### Search for the biaxial strain in the (010) plane that gives Na6ZnSn2 (C2/m) a target volume per atom

The search concerns Na6ZnSn2 (C2/m): which biaxial strain in the (010) plane gives a volume per atom of 28.636 Å³, within 0.080 Å³? It is carried out with PBEsol in VASP. Runs are restricted to the settings 0, +1.2, +2.4 and +3.6 %.

First, 0 % is tried, giving 27.514 Å³. The value so far is too low. Since stretching a crystal usually gives it more volume, +1.2 % was run next. It gave 28.051 Å³. A straight line through the two latest results meets the target at about +2.5 %. The setting +2.4 % is taken as nearest and gives 28.599 Å³. The target is reached within the tolerance, and the search is stopped.